For SrLi2SnS4 (I-42m), we look for the strain along [100] under uniaxial stress that gives a mean nearest-neighbour distance of 2.518 Å, accepting a deviation of 0.001 Å. The runs are done with the chgnet package at the CHGNet 0.3.0 level. Keep in mind that calculations are possible at -1.2, 0, +1.2 and +2.4 % and at no other settings.

The starting point is 0 %, with a result of 2.525 Å. Known from physics: stretching a crystal usually moves its atoms apart. With the current value too high, the search moves to -1.2 % and obtains 2.518 Å. The target is reached within the tolerance after two runs, and the search is complete.